A crystal with the wanted electron affinity among films that contain sulfur

Here is how I searched 11 films that contain sulfur for an electron affinity of 3.892 eV, within 0.060 eV. The runs used PBE in CP2K 2026.2, one candidate at a time.

The table lists the mean nearest-neighbour distance of every candidate. These values come from earlier calculations.

| candidate | crystal structure | film | mean nearest-neighbour distance (Å) |
|---|---|---|---|
| SnPbSeS(11-20) | R3m | 8.5 Å | 2.7429 |
| HfSnS4(110) | Imma | 7.8 Å | 2.4678 |
| YPbPS(110) | P4/mmm | 5.8 Å | 2.7530 |
| Co2SbAsS2(001) | P2_1 | 17.2 Å | 2.3096 |
| Al2CS(11-20) | R3m | 5.2 Å | 1.9976 |
| CoSbS(100) | Pmn2_1 | 3.6 Å | 2.2741 |
| PbS(110) | rock salt | 8.5 Å | 2.7762 |
| CdZnS2(11-20) | R3m | 4.0 Å | 2.3327 |
| Ca3Se2S(11-20) | P-6m2 | 8.2 Å | 2.8020 |
| ZnHgS2(11-20) | P3m1 | 3.9 Å | 2.3329 |
| AgGaS2(110) | I-42d | 6.1 Å | 2.3119 |

I chose by mean nearest-neighbour distance. In earlier results for films that contain sulfur, crystals with a larger mean nearest-neighbour distance mostly have a smaller electron affinity. I started with PbS(110), which gave 3.252 eV. That is too low, so I picked a crystal with a smaller mean nearest-neighbour distance: HfSnS4(110), at 2.4678 Å. It gave 5.579 eV. From the last two results, a linear estimate suggests a mean nearest-neighbour distance of about 2.6914 Å. So I ran SnPbSeS(11-20), whose mean nearest-neighbour distance of 2.7429 Å is closest. That gave 3.517 eV. The search came up empty after three runs. For a target of 3.892 eV, the results and the search rule say the mean nearest-neighbour distance should lie between 2.4678 Å and 2.7429 Å. No untried candidate does. SnPbSeS(11-20) was the closest, at 3.517 eV.